To find the biaxial strain in the (0001) plane at which the density of TaNbSe3S (P3m1) comes to 7.256 g/cm³ (within 0.020 g/cm³), I did a series of PBE+D3(BJ) calculations with VASP. Only -1.5, 0, +1.5 and +3 % are available as settings for these runs.

At 0 %, the first result was 7.408 g/cm³. With the current value too high, and given that stretching a crystal usually lowers its density, the sensible next step was +1.5 %. It produced 7.242 g/cm³. With that, the target of 7.256 g/cm³ is met within the tolerance, and the search is done. Interpolating between the runs, exactly 7.256 g/cm³ would be reached at about +1.37 %.